Using HSE06 in the unnamed code, candidates from 11 crystals that contain oxygen are calculated one after another until one has a band gap of 5.172 eV, within 0.200 eV. Structural relaxation used a different method, PBEsol.

Known mean atomic masses of the candidates:

```
candidate	structure	mean atomic mass (u)
Sr2RuPbO6	P4/mmm	58.0
Ba3SrZr2Nb2O12	I4mm	53.0
MgO	zinc blende	20.2
CaV2O6	C2/m	26.4
LaYO2F2	R3m	49.6
Sr3LiAsO6	R-3c	40.1
ScAl2GaO6	I-42m	26.5
Hf2TiGeO8	C222	50.5
Ba2TaSbO6	P4/mmm	67.3
K2TaBiO6	Fm-3m	56.4
BaSrTi2O6	R3m	41.7
```

Guide for crystals that contain oxygen, from earlier results: a higher mean atomic mass mostly comes with a smaller band gap.

1. First: Sr2RuPbO6, with a band gap of 0.000 eV.
2. Below the target. A lower mean atomic mass is tried with CaV2O6 (26.4 u), which gives 4.463 eV.
3. A straight line through the last two results puts the target at a mean atomic mass of about 21.4 u. Of those left, MgO comes nearest (20.2 u) and gives 5.235 eV.

With this result the search is complete: this crystal meets 5.172 eV.